The task is to pick out, from 10 crystals with the cubic perovskite structure, a crystal whose lattice parameter a is 4.128 Å within 0.080 Å. Each candidate is calculated in turn with PBEsol, using GPAW 26.7.0. Here are the candidates with their mean atomic masses, which are known in advance:

```
candidate,mean atomic mass (u)
CsNiF3,49.7
SrGeS3,51.3
SrGeO3,41.6
RbSnI3,117.0
MgTaO3,50.7
KNbO3,36.0
CsTiI3,112.3
NaTaO3,50.4
SrGeSe3,79.4
ZnCuH3,26.4
```

In earlier results for crystals with the cubic perovskite structure, the ones with a higher mean atomic mass were mostly also the ones with a larger lattice parameter a, and that guided the order of the search.

The first calculation, for SrGeSe3, gave 5.021 Å. The value is too high, so the next choice was CsNiF3, whose mean atomic mass is lower at 49.7 u. It came out at 4.144 Å. That matches the target of 4.128 Å within the tolerance, so this is the crystal I was looking for. It took two runs to find it.